## GeBiSbTe4 (I-4m2): adjusting pressure to reach a set lattice parameter a

To find the pressure at which the lattice parameter a of GeBiSbTe4 (I-4m2) comes to 6.124 Å within 0.008 Å, we ran PBE calculations in VASP. Runs were only possible at 0, 0.5, 1 and 2 GPa.

We started at 2 GPa, which gave 6.098 Å. Because pressure usually shortens the lattice parameters and the last result was too low, the next setting followed directly: 1 GPa. Its run gave 6.138 Å. Results for 1 GPa and 2 GPa, two neighbouring settings, enclosed the target of 6.124 Å. Both lay outside the tolerance, so the search stopped without a match. Of the two, 1 GPa was closer with 6.138 Å, and a linear estimate put the target at about 1.35 GPa.